## Finding the biaxial strain in the (11-20) plane at which LiTaO3 (R3c) reaches a target mean nearest-neighbour distance

Exercise: at which biaxial strain in the (11-20) plane does the mean nearest-neighbour distance of LiTaO3 (R3c) reach 1.9316 Å, within 0.0003 Å? Calculations with LDA in SIESTA 5.4.2 answer this. Runs are possible only at -2.4, -1.2, 0, +1.2 and +2.4 %.

Start at 0 %: the result is 1.9287 Å. The value is too low. We know that stretching a crystal usually moves its atoms apart, so +1.2 % is the setting to try, and it yields 1.9310 Å. The last step went the right way but not far enough, so the next run is at +2.4 %, further on. It gives 1.9318 Å. The result meets the target 1.9316 Å within the tolerance, so no further run is needed. To hit 1.9316 Å exactly, interpolation between the runs suggests about +2.10 %.